**Identifying, among crystals of space group C2/m, a crystal of given formation energy**

Which of 12 crystals of space group C2/m has a formation energy of -1.592 eV/atom, within 0.100 eV/atom, is determined by calculating the formation energy of one candidate at a time with r2SCAN in GPAW. The mean atomic mass of each candidate is already known and is listed below.

```
candidate,mean atomic mass (u)
TiRu3O8,39.9
TaW2Mo,161.1
Ge4TeSeS2,70.2
NbVSi4,42.7
Sc5In2N7,39.5
ZrO2,41.1
Pb4TeSeS2,137.4
SnPb3Te2Se2,144.2
ZrTi2MoC4,41.4
MgTiO3,24.0
Sn4TeSeS2,93.2
Ge4Te3Se,94.0
```

For crystals of space group C2/m, earlier results indicate that the formation energy is mostly higher where the mean atomic mass is higher. This trend is used to select the next candidate.

The first candidate is Ge4Te3Se, with a calculated formation energy of -0.027 eV/atom. With the value too high, the next choice is Sc5In2N7, whose mean atomic mass of 39.5 u is lower. The calculation gives -1.519 eV/atom. This meets the target within the tolerance, and the crystal sought is thus identified.